To see at which thickness of a film with (11-20) faces InHg (R-3m) attains a work function of 3.831 eV, within 0.010 eV, we run a sequence of calculations with PBE in GPAW 26.7.0. We should keep in mind that runs can only be made at the following settings: 5.6, 7.4, 9.3 and 11.1 Å.

We begin at 7.4 Å and obtain 3.994 eV. That is too high, and from one run we cannot tell which way to go. So we try 9.3 Å as well, which gives 3.888 eV.

We are closer, though not yet there. Continuing to 11.1 Å, we find 3.831 eV. With this the target of 3.831 eV is reached within the tolerance, and the search ends after three runs.